# Finding a crystal with a chosen density among crystals with the Heusler structure

The task is to pick, from 12 crystals with the Heusler structure, a crystal whose density is 2.1 g/cm³, give or take 0.3 g/cm³. Each candidate is calculated in turn with SCAN, using GPAW.

Before we start, it helps to look at the known mean atomic mass of each candidate, listed below.

| candidate | mean atomic mass (u) |
|---|---|
| LiLu2Pt | 137.99 |
| ScInNi2 | 69.29 |
| LiGa2Ni | 51.27 |
| ZnAg2Ge | 88.44 |
| KNa2P | 29.01 |
| TiTaRu2 | 107.74 |
| ZrInNi2 | 80.86 |
| Al2PtIr | 110.32 |
| Sr2CdHg | 122.06 |
| KNa2Bi | 73.51 |
| Cd2AgRh | 108.90 |
| ZrCu2Hg | 104.73 |

Earlier results for crystals with the Heusler structure show that those with a higher mean atomic mass mostly have a higher density as well. We can use this to guide our choice among the candidates.

We begin the search with ZrCu2Hg. The result is 11.1 g/cm³. Since the value exceeds the target, the next candidate should have a lower mean atomic mass. The calculation for KNa2P, whose mean atomic mass is 29.01 u, gives 2.1 g/cm³. That is within the tolerance, which means we have found the crystal we wanted.